**Locating a target band gap for Mg4SiGeO8 (P3m1) by scanning the strain along [0001] under uniaxial stress**

The target is a band gap of 4.10 eV (within 0.01 eV) for Mg4SiGeO8 (P3m1). Calculations with rev-vdW-DF2 in CP2K locate the required strain along [0001] under uniaxial stress. Before the present calculations, each structure was relaxed with r2SCAN. Within this study, simulations are restricted to -1.6, -0.8, 0, +0.8 and +1.6 %.

At 0 %, the initial calculation yields 4.00 eV. Below target after one run, the search continues at +0.8 %, with a result of 3.94 eV. Next comes -1.6 %, the setting closest to the linear estimate of about -1.33 %. It gives 4.10 eV. This lies within the tolerance of the target, so the search ends after three runs.